## Screening films that contain tantalum for surface energy

Among 14 films that contain tantalum, which has a surface energy of 1.86 J/m², within 0.08 J/m²? We calculate the surface energy for one candidate after another with MACE-MPA-0 in MACE 0.3.16.

From earlier calculations, the candidates have the following mean nearest-neighbour distance:

```
candidate         crystal structure    film  mean nearest-neighbour distance (Å)
HfTa2V2C5(010)                 Imm2   4.4 Å                                2.080
Ta2VC3(001)                    Immm   9.3 Å                                2.125
HfTa2Mo2C5(110)                C2/m  11.9 Å                                2.124
ScTaO4(001)                    P2_1  10.3 Å                                1.993
TaNb3O8(010)                   Cmmm  10.5 Å                                1.980
TaWN2(100)                     Imm2   7.3 Å                                2.086
TaNbAg2O6(11-20)                R-3  10.9 Å                                1.976
ScHfTaO6(100)                P4_2nm   9.6 Å                                1.973
Ta3N5(001)                     Cmcm   5.1 Å                                1.926
TaO2(110)                  I4_1/amd   4.3 Å                                1.943
TaWMo(11-20)                   P3m1  11.3 Å                                2.728
TiTaO4(100)                   I-4m2   5.9 Å                                1.906
TaSiC2(11-20)                   R3m   4.8 Å                                1.890
TaNO(110)                      C2/m   7.4 Å                                1.919
```

Earlier results for films that contain tantalum show that those with a larger mean nearest-neighbour distance mostly have a higher surface energy. This guides the choice of the next candidate.

A first calculation, for TaO2(110), yields a surface energy of 1.75 J/m².

The result is below target, so a larger mean nearest-neighbour distance is called for. ScHfTaO6(100) has 1.973 Å and comes out at 1.06 J/m².

Contrary to the expected trend, ScHfTaO6(100) lies further from the target. The mean nearest-neighbour distance alone does not decide the outcome, and we proceed. Since the result is below the target, we turn to a crystal with a larger mean nearest-neighbour distance, namely Ta2VC3(001) (2.125 Å). It gives 2.73 J/m².

The line through the two most recent results reaches the target near a mean nearest-neighbour distance of 2.046 Å. We take HfTa2V2C5(010) (2.080 Å) and obtain 1.90 J/m².

The result meets the target of 1.86 J/m², so this is the crystal that was looked for.